The mean nearest-neighbour distance of SrCa3Hg2Sn2 (P-4m2) is to be brought to 3.376 Å, with a tolerance of 0.002 Å, by varying the strain along [001] under uniaxial stress. All values are obtained from PBE calculations in VASP 6.6.1. The settings at which a calculation may be performed are restricted to -1.5, 0, +1.5 and +3 %.

The search is begun at 0 %, where 3.354 Å is found. It is known that stretching a crystal usually moves its atoms apart. With the current value too low, the setting is therefore moved to +3 %, and 3.375 Å is obtained. The target of 3.376 Å is thus met at +3 %, where 3.375 Å is obtained. In all, two runs were needed.